The aim is to find the strain along [100] under uniaxial stress that brings the density of Ta5NbC6 (C2/m) to 13.204 g/cm³, within 0.008 g/cm³. Each run is an r2SCAN calculation in VASP 6.6.1. For reference, the available settings are -0.8, 0, +0.8 and +1.6 %, and no others.

Starting at 0 %, the calculation gives 13.256 g/cm³. It is known that stretching a crystal usually lowers its density. With the current value too high, the next setting to try is +1.6 %, which yields 13.151 g/cm³. The last two points define a straight line that meets the target at about +0.79 %. At +0.8 %, the closest available setting, the value is 13.204 g/cm³. This falls within the tolerance, so the search is complete.